Which of the crystals that contain barium has the wanted bulk modulus

Among 11 crystals that contain barium, we look for one with a bulk modulus of 159.59 GPa, within 3.00 GPa. The bulk modulus is calculated for one candidate at a time with PET-OMAD-S in UPET 0.3.1. For each of the candidates, the volume per atom is known from previous calculations:

| candidate | structure | volume per atom (Å³) |
|---|---|---|
| BaSrCd10 | P6/mmm | 24.72 |
| Ba2Cu2SbP | P-6m2 | 25.44 |
| BaSi2 | P4_132 | 24.78 |
| BaGe2Sn | Cmcm | 26.71 |
| Ba2TiSnO6 | Fm-3m | 13.29 |
| Ba2SbPS6 | Fm-3m | 22.80 |
| BaLaSi4 | P2/m | 22.41 |
| BaNbS3 | P6_3/mmc | 22.59 |
| Ba3Ge7Pb2 | C2/m | 26.45 |
| BaAl2C2 | P-3m1 | 15.12 |
| BaSrPI | R3m | 36.02 |

For crystals that contain barium, earlier results suggest a useful rule: where the volume per atom is larger, the bulk modulus is mostly lower. This helps decide which candidate to try. The first candidate is Ba2SbPS6, whose bulk modulus comes out at 66.84 GPa. This is too low, so the next candidate should have a smaller volume per atom: BaAl2C2, with 15.12 Å³. It gives 103.77 GPa. The last result lies below the target, which calls for a smaller volume per atom. The candidate Ba2TiSnO6, at 13.29 Å³, yields 157.61 GPa. With this, the target of 159.59 GPa is met within the tolerance, and the search among the crystals is over.